### Finding the biaxial strain in the (0001) plane at which CuIr (WC type) reaches a set density of states near the Fermi level

Search over biaxial strain in the (0001) plane for CuIr (WC type). Target density of states near the Fermi level: 1.325 states/eV per atom within 0.007 states/eV per atom. Each run is a PBE calculation in Quantum ESPRESSO 7.5. The available settings are 0, +0.75, +1.5 and +2.25 %. No others can be run.

The first run is at 0 %. It gives 1.226 states/eV per atom.
An extreme setting was used for the first run. The value it gave was too low. The search can only move one way from there. +1.5 % came next. It gave 1.325 states/eV per atom.
This lies within the tolerance. The search ends.